Which thickness of a film with (001) faces gives TiO2 (I4_1/amd) a band gap of 1.444 eV, within 0.020 eV? Each run is a PBEsol calculation in VASP. Calculations can be done at 4.8, 7.2, 9.6 and 12 Å only.

At 7.2 Å the calculation gives 1.548 eV. The value is above the target, and the direction is not yet known. Second run at 12 Å gives 1.378 eV.

Bracketed by 7.2 Å and 12 Å. Next run at 9.6 Å, between them, gives 1.442 eV. This meets the target within the tolerance, and no further runs are needed.